Choosing the pressure at which TiSi2C3 (P3m1) attains a required density

We want the pressure at which TiSi2C3 (P3m1) has a density of 3.83 g/cm³, within 0.02 g/cm³. To find it, runs are made with PET-MAD-S 1.6 in UPET. Runs are possible at 0, 5, 10, 15 and 20 GPa and at no other settings.

Starting at 0 GPa, we obtain 3.56 g/cm³. The value so far is too low. Since pressure raises the density, the next setting to try is 10 GPa, which gives 3.74 g/cm³. From the last two runs, a linear estimate places the target near 15.0 GPa. The run at 15 GPa, the nearest available, yields 3.83 g/cm³. The result falls within the tolerance, so no further runs are needed. In all, three runs were made.